At what strain along [100] under uniaxial stress does the density of BaCaZrHfO6 (Pm) reach 6.383 g/cm³, to within 0.006 g/cm³? We answer this with calculations using PBEsol in VASP 6.6.1. Only the settings 0, +1, +2 and +3 % are open to calculation, and no values in between can be tried.

Our first calculation is made at 0 %. It gives 6.489 g/cm³. So far the value is too high. Physics gives a clear hint here: stretching a crystal usually lowers its density. Following that hint, we move to +1 % and obtain 6.454 g/cm³. A straight line through the last two runs reaches the target at about +3.0 %. The nearest setting available is +3 %, which gives 6.379 g/cm³. The search is finished, since this value is close enough to 6.383 g/cm³. It took three runs.

For reference, every run from the steps above is collected in the following table, in the order in which it was made.

```
strain (%)	density (g/cm³)
0	6.489
1	6.454
3	6.379
```